At what biaxial strain in its plane does the ionisation energy of PbI2 (single layer) equal 6.37 eV to within 0.01 eV? This is determined by PBEsol calculations in VASP. Calculations are available only at the following settings: -1, 0, +1 and +2 %.

Run 1: at 0 %, result 6.32 eV. Since the result lies below the target and one run fixes no direction, a further run is made at −1 %. It yields 6.27 eV.

A straight line through the two most recent runs puts the target at roughly +1.0 %. The next run uses +1 %, the closest possible setting, and yields 6.37 eV. The result lies within the tolerance, so the search ends here.